Matching a required band gap within a set of crystals of space group R3m that contain sulfur

Among 13 crystals of space group R3m that contain sulfur, one with a band gap of 0.7 eV (within 0.1 eV) is sought. Candidates are calculated one after the other with AM05 in Quantum ESPRESSO 7.5. Structural relaxation was done separately with PBEsol, and the relaxed structures were used as input.

The known values of mean atomic mass for all candidates are given in the following table.

```
candidate,mean atomic mass (u)
Cd5Se4S,91.00
Pb5Se4S,138.39
CdZnS2,60.48
Cd5Se2S3,81.62
Cd2Pb3SeS4,105.36
Zn5Se2S3,58.10
MgHg3Se2S2,106.02
Hg5Se4S,135.09
MgCd3Se2S2,72.95
Mg5Se4S,46.95
Zn5Se4S,67.48
Hg5Se2S3,125.71
Hg2Pb3SeS4,123.00
```

Earlier results for crystals of space group R3m that contain sulfur indicate that those with a higher mean atomic mass mostly have a smaller band gap, and the choice was guided by this.

Starting with Zn5Se4S, a value of 1.3 eV is found. The value is too high. A candidate with a higher mean atomic mass, Cd5Se4S at 91.00 u, was calculated next and yields 0.5 eV. A linear estimate from the last two results places the target near a mean atomic mass of 85.12 u. The closest remaining candidate is Cd5Se2S3, at 81.62 u, which gives 0.7 eV. This is therefore the crystal that was being looked for, with the target of 0.7 eV met within tolerance.